For AlAs (zinc blende), which biaxial strain in the (001) plane brings the minimum direct gap to 2.39 eV, within 0.02 eV? Each trial is a G0W0@LDA calculation in ABINIT 10.8.3. The crystal structures were relaxed beforehand with PBE, a different method from the one used here. The available settings are -1.5, -0.75, 0, +0.75 and +1.5 %. There are no runs at any other setting.

We start at -0.75 %. That gives 2.34 eV. That is too low, and one run does not tell us which way to go. So a second run at 0 %: it gives 2.30 eV. A linear estimate from the last two runs gives about -1.69 %. The closest available setting is -1.5 %, and it gives 2.39 eV. That is close enough to 2.39 eV, within the tolerance, so the search ends after three runs.